Locating the biaxial strain in the (0001) plane at which Y2Ga3InN6 (P31m) attains a given volume per atom

The aim was to find the biaxial strain in the (0001) plane for which Y2Ga3InN6 (P31m) has a volume per atom of 14.249 Å³, to a tolerance of 0.030 Å³. Calculations were carried out with PET-MAD-S 1.6 in UPET 0.3.1. Runs are available at -3, -2, -1 and 0 % and at no other settings.

We began at -2 %, which yielded 14.013 Å³. The current result was too low, and given that stretching a crystal usually gives it more volume, the appropriate next setting was 0 %. This run returned 14.345 Å³. A straight line through the last two points reaches the target at about -0.6 %. The nearest available setting is -1 %, which gave 14.185 Å³. No setting met the tolerance. The target of 14.249 Å³ lies between the results for -1 % and 0 %, which are neighbouring settings, but neither result is close enough. The nearer of the two is -1 %, with 14.185 Å³, and linear interpolation between them places the target at about -0.6 %.

The following table gathers every run mentioned in this section, arranged in the order in which each was made.

| strain (%) | volume per atom (Å³) |
|---|---|
| -2 | 14.013 |
| 0 | 14.345 |
| -1 | 14.185 |